For SiGe2Sn (P-4m2), the question is what share of Ge replaced by C gives a density of 5.29 g/cm³, within 0.01 g/cm³. Runs at different settings were calculated in MACE 0.3.16 with MACE-MPA-0. It should be kept in mind that runs are possible only at 0, 25, 50, 75 and 100 %.

Starting at 0 %, the calculated value is 4.85 g/cm³. Since the first result was too low and it came from the setting at the very end of the range, the search had to move in the only direction left. This led to 50 %, which gave 5.30 g/cm³. This is within the tolerance of the target, so the search ends here. If the runs are interpolated, the setting for exactly 5.29 g/cm³ comes out as about 48.9 %.